Among 15 crystals of space group I4mm that contain oxygen, which one has a formation energy of −2.48 eV/atom, to within 0.04 eV/atom? Candidates are calculated one after the other with PBE+U in VASP. Each candidate is listed below together with its mean atomic mass, which is already known.

| candidate | mean atomic mass (u) |
|---|---|
| Ba3VMnO7 | 52 |
| Li6MnO5 | 15 |
| Sr3CrMoO7 | 44 |
| Sr3VNiO7 | 40 |
| Ca3NiIrO7 | 40 |
| Sr2LuV2O7 | 47 |
| Sr3FeRuO7 | 44 |
| Sr3CrReO7 | 51 |
| Ca3MnRuO7 | 32 |
| K2V4MnO13 | 27 |
| Rb2V5O13 | 32 |
| Sr3VGaO7 | 41 |
| BaLaVO4 | 56 |
| SrLa2Fe2O7 | 49 |
| K2V5O13 | 27 |

Previous calculations on crystals of space group I4mm that contain oxygen show a tendency for the formation energy to be lower when the mean atomic mass is higher. This tendency informs the choice of the next candidate. Ba3VMnO7 is taken as the first candidate. The calculated formation energy is −2.76 eV/atom. As the result is too low, a candidate with a lower mean atomic mass is taken next. For Sr3VGaO7 (41 u), the calculation gives −2.83 eV/atom. For Sr3VGaO7, the value departs from the target rather than approaching it. This indicates that other factors besides the mean atomic mass play a role. The search goes on. Being below the target, this result points to a crystal with a lower mean atomic mass. K2V4MnO13, whose mean atomic mass is 27 u, gives −2.22 eV/atom. This is too high, so a crystal with a higher mean atomic mass is chosen next: Ca3MnRuO7, with a mean atomic mass of 32 u. It gives −2.51 eV/atom. This crystal meets the criterion, and no further candidates need to be examined.